Candidates among crystals that contain indium for a required maximum zone-centre phonon frequency without LO shift

The task is to find, among 11 crystals that contain indium, one whose maximum zone-centre phonon frequency without LO shift equals 381.29 cm⁻¹ within 7.00 cm⁻¹. Each candidate is calculated in turn with UPET 0.3.1 at the PET-OMat-S level. For each candidate, the bulk modulus from earlier calculations is given in the table below.

| candidate | structure | bulk modulus (GPa) |
|---|---|---|
| Mg3Zn3In4N8 | C2 | 64 |
| LuMgIn3Tl3 | P-4m2 | 39 |
| ScInCu | P6_3/mmc | 80 |
| AlIn2As3 | P-3m1 | 62 |
| In5As3P2 | R3m | 52 |
| Al2Ga2InAs5 | R3m | 59 |
| GaIn2P3 | P3m1 | 62 |
| Al2GaIn2P5 | C2 | 72 |
| AlGaInP3 | Imm2 | 72 |
| AlIn4P5 | Imm2 | 63 |
| Nb2InCoS2 | Pm | 134 |

Among crystals that contain indium, those with a higher bulk modulus have mostly been found to have a higher maximum zone-centre phonon frequency without LO shift as well. The choice is guided accordingly. Starting with ScInCu, the result is 253.15 cm⁻¹. Too low a value calls for a higher bulk modulus, and Nb2InCoS2, with 134 GPa, is calculated next, yielding 378.81 cm⁻¹. The search is ended here, since this crystal is the one sought. It was found after two runs.